Problem: at which biaxial strain in the (001) plane does the in-plane stress of Hf4CN3 (Pm-3m) reach -3.95 GPa, within 0.70 GPa? Calculations with r2SCAN in VASP answer this. Admissible settings: -1, -0.5, +0.5 and +1 %. No intermediate values can be computed.

The first run, at +1 %, gives 6.28 GPa. The last result is too high, and more stretching needs more tensile stress. Accordingly, -0.5 % is tried next. It yields -3.47 GPa. The tolerance is met, so no further run is needed.